The question now is which of 11 crystals that contain tin has a mean nearest-neighbour distance of 2.173 Å, to within 0.040 Å. I calculate the mean nearest-neighbour distance with MACE-MPA-0 in MACE, one candidate at a time. What I have to start with is the mean atomic mass of each candidate, listed below.

```
candidate   structure  mean atomic mass (u)
HgSnPb4Te6      P-3m1                   159
Ti3Sn           Pm-3n                    66
Sn3SeS2        I4/mmm                    83
CdSnPb2Se4        R3m                   120
Ba2MnSnO6       P-3m1                    54
Au10SnBi           C2                   191
LaTiAlSnO6      F-43m                    43
BaSrSn2Se6       Imm2                    94
Au2PdSn         F-43m                   155
SrSnPb2        P4/mmm                   155
Ru2SnPbO6      P4/mmm                    62
```

Earlier results tell me that, for crystals that contain tin, the mean nearest-neighbour distance mostly follows the mean atomic mass. This guides which candidate I try next.

The first candidate is LaTiAlSnO6. It gives 2.085 Å.

Too low, then. I move to Ba2MnSnO6, whose mean atomic mass is higher at 54 u, and get 2.155 Å.

That meets the target 2.173 Å within the tolerance, so the search ends with this crystal.